The question was which of 12 crystals that contain nitrogen reaches a minimum direct gap of 3.7 eV within 0.1 eV, and we answered it by calculating one candidate at a time with MS2 in VASP.

Below, each candidate is shown with its known mean atomic mass.

```
candidate    structure  mean atomic mass (u)
Si3N4            I-43d                    20
Y2GaInN4         I-4m2                    52
GaAl3N4          P-43m                    26
Sc3AlInN5           Cm                    35
YAl2N3            P3m1                    31
Si3N4            Fd-3m                    20
ScInN2             R3m                    47
GaN          rock salt                    42
MgGeN2            P3m1                    31
Sc3AlInN5          R3m                    35
Al3InP3N          Pmm2                    38
ScN        zinc blende                    29
```

Among crystals that contain nitrogen, a higher mean atomic mass has mostly gone with a smaller minimum direct gap in earlier results, and this guides which candidate to try.

1. For MgGeN2, the first candidate, the minimum direct gap is 0.3 eV.
2. The value is below the target, and the next candidate therefore has a lower mean atomic mass. For Si3N4 (I-43d), with 20 u, the result is 4.7 eV.
3. Since the result is too high, we chose ScN, whose mean atomic mass is higher at 29 u, and obtained 2.6 eV.
4. A straight line through the last two results puts the target at a mean atomic mass of about 24 u. Of the remaining candidates, GaAl3N4 (26 u) comes nearest, and it gives 3.7 eV.

The result falls within the tolerance, so this is the crystal the search was looking for.